We look for the pressure that brings the minimum direct gap of GaInSeS (P3m1) to 1.47 eV, within 0.01 eV, calculating each setting with HSE06 in VASP 6.6.1. The crystal structures had been relaxed with PBE+D3(BJ) before these calculations. We can only run the calculations at 0, 1, 2, 3 and 4 GPa.

The first run, at 0 GPa, gives 1.45 eV. The value from the first run, made at the extreme setting, is too low. With only one direction left, we take 1 GPa next. The result is 1.48 eV. This is within the tolerance, so the search ends here. For exactly 1.47 eV, interpolation between the runs suggests a setting of about 0.67 GPa.